Search over biaxial strain in the (10-10) plane for a given volume per atom of NbP (WC type)

For NbP (WC type), the volume per atom depends on the biaxial strain in the (10-10) plane. Runs with PBEsol in VASP find the biaxial strain in the (10-10) plane that gives 15.26 Å³, within 0.02 Å³. Calculations can be done at -2.25, -1.5, -0.75 and 0 % and at no other setting.

Run 1 is at 0 %. It gives 15.56 Å³. The value is too high. We know that stretching a crystal usually gives it more volume. So we move to -0.75 %. The result is 15.44 Å³. The value moved toward the target but did not reach it. So the run at -1.5 % goes further. It gives 15.33 Å³. From the last two runs, a straight line puts the target at about -1.98 %. At -2.25 %, the closest setting, the run gives 15.22 Å³. No setting meets the tolerance. The neighbouring settings -2.25 % and -1.5 % give results on either side of 15.26 Å³. Neither is close enough. The closest is -2.25 %, with 15.22 Å³. A straight line between the two results reaches 15.26 Å³ at about -1.98 %.